This search targets a lattice parameter a of 5.86 Å, within 0.01 Å, for CdSe (zinc blende), varying the pressure. All runs use PBEsol in VASP. Calculations are available only at the following settings: 0, 2, 4, 6 and 8 GPa.

Starting at 0 GPa, the calculation returns 6.09 Å.

It is known that pressure usually shortens the lattice parameters. As the value was too high, the search moved to 2 GPa, and the result was 6.02 Å.

A linear estimate based on the last two runs points to about 6.6 GPa, and the nearest available setting, 6 GPa, yields 5.91 Å.

From a straight line through the two latest runs, the target lies at about 7.8 GPa. The nearest setting available is 8 GPa. It gives 5.86 Å.

This is within the tolerance, and the search was stopped after four runs.